Candidate by candidate, r2SCAN+rVV10 calculations in the unnamed code test 9 crystals that contain germanium for a mean nearest-neighbour distance within 0.0400 Å of 2.1071 Å.

The search can draw on the mean atomic mass, known for all candidates and listed below.

```
candidate   structure  mean atomic mass (u)
Ge2CO6           C222                 28.14
Lu2Ge2O7        Fd-3m                 55.20
Y2SiGeO7           Cm                 35.50
GeSn3O4          I4mm                 61.59
Ga2Ge2O5        P-3m1                 40.52
Li4GeCO6           C2                 17.37
HfSiGe           F222                 93.07
TiGe        NiAs type                 60.25
ScGe2SbTe5       P3m1                105.55
```

Earlier results for crystals that contain germanium show that those with a higher mean atomic mass mostly have a larger mean nearest-neighbour distance as well. This trend guides the choice of candidates. For Lu2Ge2O7, the first candidate, the calculation returns 1.9549 Å. Too low. We turn to GeSn3O4, whose mean atomic mass is higher at 61.59 u, and obtain 2.1204 Å. This crystal fits the target, and the search finishes after two runs.